At which biaxial strain in the (001) plane does the mean nearest-neighbour distance of Zr3Hf2Ti3N8 (P2/m) come to 2.128 Å, within 0.004 Å? We answer this with vdW-DF-cx runs in SIESTA 5.4.2. The only settings we can calculate are -4.5, -3, -1.5 and 0 %.

We begin with 0 %, which yields 2.180 Å. The value so far is too high. Since stretching a crystal usually moves its atoms apart, the next run moves to −3 %, which gives 2.130 Å. This is within the tolerance, so the search stops here.